The question is at which strain along [0001] under uniaxial stress the band gap of MgCN2 (R-3m) reaches 3.73 eV, to within 0.01 eV. We answer it by calculation with vdW-DF-cx in SIESTA 5.4.2. We should keep in mind that runs can only be made at the following settings: -3, -2, -1 and 0 %.

The first calculation is done at 0 %. It gives 3.55 eV. The first run used a setting at one end of the available range, and its value came out too low. Only settings on one side remain, so the next run uses -2 %. It gives 3.73 eV. This is within the tolerance, and the search is complete after two runs.